Locating the strain along [111] under uniaxial stress that yields a desired volume per atom for MgO (rock salt)

This section locates the strain along [111] under uniaxial stress at which the calculated volume per atom of MgO (rock salt) equals 9.064 Å³, within 0.008 Å³. All runs use r2SCAN in VASP. The accessible settings are restricted to -2.4, -1.6, -0.8 and 0 %.

We start at 0 % and obtain 9.215 Å³. -1.6 % is chosen next because the value is too high and stretching a crystal usually gives it more volume. This run gives 9.115 Å³. The last two results, joined by a straight line, meet the target at roughly -2.42 %. At -2.4 %, the nearest setting, the calculation yields 9.065 Å³. No further adjustment is required, as this result meets the tolerance.